Looking for the right surface energy among films with (0001) faces

Here the goal is a surface energy of 1.23 J/m², to within 0.07 J/m², and the candidates are 14 films with (0001) faces. Using rigid-ion Morse in LAMMPS 22 Jul 2025, we calculate them one at a time.

The table below collects the mean nearest-neighbour distance of each candidate, taken from earlier calculations.

| candidate | crystal structure | film | mean nearest-neighbour distance (Å) |
|---|---|---|---|
| CaSnO3(0001) | R-3 | 15.2 Å | 2.08 |
| MgO(0001) | P6_3/mmc | 8.5 Å | 2.02 |
| MgTiO3(0001) | R-3 | 4.7 Å | 1.78 |
| TiZnO3(0001) | R-3 | 14.1 Å | 1.92 |
| MgGeO3(0001) | R-3 | 4.6 Å | 1.89 |
| Gd2O3(0001) | P-3m1 | 6.0 Å | 2.32 |
| Ti3Zn2O8(0001) | R-3m | 14.1 Å | 1.95 |
| TiCoO3(0001) | R-3 | 9.3 Å | 1.93 |
| Sc2O3(0001) | R-3c | 9.6 Å | 2.00 |
| Li2MnO2(0001) | P-3m1 | 5.2 Å | 2.02 |
| MgSnO3(0001) | R-3 | 9.3 Å | 2.00 |
| SiO2(0001) | P3_221 | 7.4 Å | 1.54 |
| ZnSnO3(0001) | R-3 | 18.7 Å | 2.00 |
| MgSiO3(0001) | R-3 | 18.3 Å | 1.77 |

Earlier results for films with (0001) faces offer a useful guide: those with a larger mean nearest-neighbour distance mostly have a lower surface energy. The search begins with MgSnO3(0001), giving 0.99 J/m². That is too low, so the next pick has a smaller mean nearest-neighbour distance: Ti3Zn2O8(0001), at 1.95 Å. It gives 0.69 J/m². Ti3Zn2O8(0001) breaks the rule of thumb. Its result lies further from the target, which shows that the mean nearest-neighbour distance alone does not decide the outcome. Since the value falls short, we look for a smaller mean nearest-neighbour distance and choose MgSiO3(0001), with 1.77 Å. Its result is 1.51 J/m². The last two results, joined by a straight line, reach the target at a mean nearest-neighbour distance of about 1.83 Å. Among the remaining crystals, MgTiO3(0001) is nearest with 1.78 Å, giving 2.42 J/m². With MgTiO3(0001), the value moved away from the target rather than toward it. The mean nearest-neighbour distance is a guide, not the whole answer, so we carry on. Since the result lies above the target, a crystal with a larger mean nearest-neighbour distance is taken next: TiCoO3(0001), at 1.93 Å, which gives 0.98 J/m². A linear estimate from the last two results points to a mean nearest-neighbour distance near 1.90 Å. Of those still untested, MgGeO3(0001) is closest at 1.89 Å, and it comes out at 1.19 J/m². This crystal fits the target of 1.23 J/m², and the search ends here.